The target is a band gap of 3.496 eV for GeSnO4 (Cmmm), to within 0.009 eV. The setting varied is biaxial strain in the (001) plane, and each run uses PBE0@PBE in GPAW. Relaxed structures served as input, obtained beforehand with PBEsol. The data cover the settings -0.5, 0, +0.5 and +1 % and no others.

The search begins at -0.5 %, with a result of 3.552 eV. Too high a value at the very first setting, which lies at one end of the range, leaves settings on one side only. Of these, +0.5 % is tried next and gives 3.432 eV. A straight line through the last two runs reaches the target at about -0.03 %. The nearest available setting is 0 %, which gives 3.492 eV. Here the result is close enough to 3.496 eV to fall within the tolerance, which ends the search.